We look for a crystal with an elastic constant C11 of 91.6 GPa, give or take 2.0 GPa, among 12 crystals of space group R-3m. Each candidate is calculated in turn with rVV10 in the unnamed code. The candidates and their formation energy, as known from earlier calculations, are these:

```
candidate	formation energy (eV/atom)
SnI2	-0.885
PbAs2Te2Se2	-0.185
As2Te2Se	-0.052
Ge4Te3Se	-0.129
Sb2TeSe2	-0.182
ZnCN2	-0.092
PbAs2Te2S2	-0.248
ZnCdC2N4	-0.030
Ga2Te2Se	-0.200
Sn3TeSe8	-0.210
Ga2TeSe2	-0.305
Bi2TeSe2	-0.300
```

Earlier results suggest a useful rule for crystals of space group R-3m: those with a higher formation energy mostly have a higher elastic constant C11. The search followed this rule.

The first candidate is ZnCdC2N4, and its elastic constant C11 comes out as 109.7 GPa.

The result is above the target. We therefore pick Sb2TeSe2, whose formation energy is lower at −0.182 eV/atom, and obtain 78.6 GPa.

A straight-line estimate through the latest two results gives a formation energy of about −0.118 eV/atom. Of the candidates not yet calculated, Ge4Te3Se lies nearest, at −0.129 eV/atom, and yields 82.5 GPa.

To bring the value up, we take As2Te2Se, which has a higher formation energy (−0.052 eV/atom). This gives 93.2 GPa.

This crystal therefore meets the requirement, which completes the search after four runs.